Task: among 11 point defects in crystals that contain germanium, find one with a substitution energy of 1.23 eV ± 0.20 eV. Candidates are calculated one by one with r2SCAN in VASP. The table below lists the change in volume per atom for each candidate, as obtained in earlier calculations.

```
candidate   crystal structure                      defect  change in volume (%)
Pt4SiGe                  Cmmm  Sb-doped, cell of 24 atoms                   2.5
MgGeP2                  I-42d  Al-doped, cell of 32 atoms                   0.2
GeC               zinc blende   N-doped, cell of 32 atoms                  −0.3
Si5Ge2C                   I-4  Mg-doped, cell of 32 atoms                   1.8
Si4Ge3C                   R3m   P-doped, cell of 32 atoms                  −0.2
Si7Ge                   I-42m  Sb-doped, cell of 32 atoms                   1.5
SiGe3O8                    C2  In-doped, cell of 24 atoms                   4.6
SiGe7                    Amm2  Al-doped, cell of 32 atoms                   0.1
Si4Ge2SnC3               P3m1  As-doped, cell of 30 atoms                   5.1
Si4GeC3                 P-43m  As-doped, cell of 32 atoms                  −0.6
SiGe2Sn3N8               Imm2  Al-doped, cell of 28 atoms                  −0.4
```

Earlier results for point defects in crystals that contain germanium show that those with a larger change in volume per atom mostly have a higher substitution energy. This trend, which holds for point defects in crystals that contain germanium, was used to guide the choice.

For Al-doped SiGe7, taken first, the substitution energy is found to be 0.17 eV.

Since the result is too low, Sb-doped Si7Ge follows, its change in volume per atom being larger at 1.5 %. It gives 1.09 eV.

This result meets the target of 1.23 eV, so the crystal sought has been found, after two runs.